At which biaxial strain in the (100) plane does the Fermi velocity of TaWN2 (Pmm2) come to 4.86 ×10⁵ m/s, within 0.04 ×10⁵ m/s? We answer this with calculations using rev-vdW-DF2 in CP2K. Runs are possible only at -3, -1.5, 0, +1.5 and +3 %, and the search therefore stays within this set.

The first run, at 0 %, gives 5.10 ×10⁵ m/s. We are above the target and do not yet know the direction, so we probe +3 %. The result is 4.72 ×10⁵ m/s.

From a linear estimate through the last two points, the target lies at about +1.9 %. At the nearest setting, +1.5 %, we find 4.87 ×10⁵ m/s. This lies within the tolerance, and the search ends after three runs.

The following table records each run in the sequence in which it takes place.

```
strain (%)  mean Fermi velocity (×10⁵ m/s)
0                                     5.10
3                                     4.72
1.5                                   4.87
```